**A target formation energy among crystals that contain magnesium**

Among 16 crystals that contain magnesium, the task is to find a crystal whose formation energy is -1.8131 eV/atom to within 0.1000 eV/atom. The formation energy is calculated with MACE-MPA-0, in MACE, candidate by candidate.

For each candidate, the volume per atom from earlier calculations is as follows.

| candidate | structure | volume per atom (Å³) |
|---|---|---|
| MgAuPb8 | C222 | 30.7 |
| LaYMgO4 | Aem2 | 13.4 |
| MgCu4S5 | R3m | 19.0 |
| MgZrAl2O6 | P4/mmm | 9.7 |
| MgWN2 | P6_3/mmc | 10.0 |
| LiMg2Sc3In2 | P-4m2 | 22.1 |
| Ca2MgO3 | Immm | 12.7 |
| Mg2Ni | P6_222 | 17.3 |
| Mg2NbO4 | Imma | 11.7 |
| KMgHBr2 | Pmmm | 23.9 |
| Ca2MgSe3 | Cc | 32.7 |
| Mg3CdO4 | P-4m2 | 13.3 |
| MgZn3Cd2O6 | Cm | 13.7 |
| MgCuO2 | Pm | 12.5 |
| Mg4TeSe2S | I-42m | 27.7 |
| Mg2CdSnO4 | Imm2 | 16.4 |

For crystals that contain magnesium, earlier data link a larger volume per atom to a higher formation energy in most cases, and this steers the selection.

First comes MgCu4S5. Its formation energy is -0.3856 eV/atom. That is too high. The next candidate has a smaller volume per atom: MgZrAl2O6 (9.7 Å³), which gives -2.7809 eV/atom. By a linear estimate, the target corresponds to a volume per atom of about 13.5 Å³. Of the remaining candidates, LaYMgO4 is closest at 13.4 Å³. Its result is -3.3049 eV/atom. Against the rule of thumb, LaYMgO4 lands further from the target. The volume per atom alone does not decide the outcome, and the search goes on. As the value is below the target, Mg2Ni is chosen next for its larger volume per atom of 17.3 Å³. It yields -0.1706 eV/atom. Drawing a straight line through the last two points gives a volume per atom of roughly 15.3 Å³. Nearest among the rest is Mg2CdSnO4 (16.4 Å³), yielding -1.7811 eV/atom. The result is close enough to the target, and the search among crystals stops here.